Calculations with PBE+D3(BJ), carried out in SIESTA 5.4.2, are used to find the biaxial strain in the (11-20) plane that brings the band gap of SiO2 (P6_222) to 5.439 eV, within 0.010 eV. Calculations are available only at the following settings: -3, -1.5, 0 and +1.5 %.

At 0 %, the starting point, the result is 5.568 eV. Too high, and with only one point the trend is unknown. A run at -3 % gives 5.627 eV. The direction was wrong. At +1.5 %, on the other side, the result is 5.434 eV. With that, the result lies within the tolerance, and the search stops after three runs. An exact value of 5.439 eV corresponds, by interpolation, to about +1.44 %.

Listed in order of execution, the runs are as follows.

```
strain (%)  band gap (eV)
0                   5.568
-3                  5.627
1.5                 5.434
```